At which share of S replaced by Se does the entropy at 298 K of CaS (rock salt) reach 28.02 J/(K·mol of atoms), within 0.30 J/(K·mol of atoms)? Calculations with PBEsol in Quantum ESPRESSO answer this. We can compute results at 0, 25, 50, 75 and 100 %, and at no other setting.

We start at 25 %. The result is 29.73 J/(K·mol of atoms). The value is too high. A single run gives no direction, so we try 0 %. The result is 27.82 J/(K·mol of atoms). This matches the target within the tolerance, so the search ends after two runs.